Which of 11 crystals of space group P4/mmm that contain iridium had a maximum zone-centre phonon frequency without LO shift of 307 cm⁻¹, within 7 cm⁻¹? To find out, we calculated the maximum zone-centre phonon frequency without LO shift of one candidate at a time, using PET-OMat-S in UPET.

We began by looking up the mean nearest-neighbour distance of each candidate, which earlier calculations had already provided. These values are collected here.

```
candidate   mean nearest-neighbour distance (Å)
MnNi5Ir6                                 2.5917
TiAgIr2                                  2.7550
LaGa5Ir                                  2.7475
Co2AgIr                                  2.6563
CuIr2                                    2.4703
IrRuSi2                                  2.5683
Al4CuIr5                                 2.5743
Co2NiIrGe4                               2.5656
Mn2PdIr                                  2.6619
IrRuSi4                                  2.4648
Ti2CuIr                                  2.6700
```

We used a trend seen in earlier results for crystals of space group P4/mmm that contain iridium: those with a larger mean nearest-neighbour distance mostly had a lower maximum zone-centre phonon frequency without LO shift. This guided which candidate we picked. Our first calculation was for Al4CuIr5, which gave 424 cm⁻¹. Too high. We moved to a crystal with a larger mean nearest-neighbour distance and chose LaGa5Ir, at 2.7475 Å. Its result was 212 cm⁻¹. From a linear estimate through the last two points, the target lay near a mean nearest-neighbour distance of 2.6699 Å. The nearest candidate left was Ti2CuIr, with 2.6700 Å. Its result was 306 cm⁻¹. This was the crystal we had been looking for, so the search stopped here.